For SnS2 (single layer), the ionisation energy is to reach 7.311 eV, within 0.009 eV. The biaxial strain in its plane needed for this is found with r2SCAN calculations in GPAW. Values can be obtained at 0, +1, +2 and +3 %, but not in between.

The search starts at +1 %. This gives 7.203 eV. The result is too low, but one run cannot show which way to move. A second run at 0 % gives 7.130 eV. The direction was wrong. The next run is therefore at +2 %. It gives 7.268 eV. By a linear estimate from the last two runs, the target lies at about +2.6 %. The next run is at +3 %, the closest setting. It gives 7.316 eV. With this, the target is reached. Four runs were needed in total.